### Matching a target density within crystals of space group Cm

Task: among 11 crystals of space group Cm, find one with a density of 5.047 g/cm³, within 0.050 g/cm³. I compute one candidate at a time, using MS2 in GPAW 26.7.0. The mean atomic mass is known in advance for all candidates:

```
candidate    mean atomic mass (u)
Si7Ge8C                     49.35
GaAlAs2                     61.64
Hg4TeSeS2                  134.13
Cd4TeSeS2                   90.04
Si5Ge3Sn4                   69.43
AlGa2Sb2As                  80.81
Mg4TeSeS2                   45.99
Si3Ge2PbC2                  57.59
Zn4TeSeS2                   66.53
Si3Ge2SnC2                  46.53
AlGaInSb2As                 88.33
```

Earlier results for crystals of space group Cm show that those with a higher mean atomic mass mostly have a higher density. I use this to choose candidates.

First candidate: Si7Ge8C. Result: 4.122 g/cm³.

Too low a result was obtained, and the next candidate, Si5Ge3Sn4, was picked for its higher mean atomic mass of 69.43 u. Its result is 4.329 g/cm³.

Below target. The next choice is AlGaInSb2As, with a higher mean atomic mass of 88.33 u, giving 5.140 g/cm³.

That is above the target. Next is AlGa2Sb2As, with a lower mean atomic mass of 80.81 u. Result: 5.012 g/cm³.

This crystal meets the target. Done after four runs.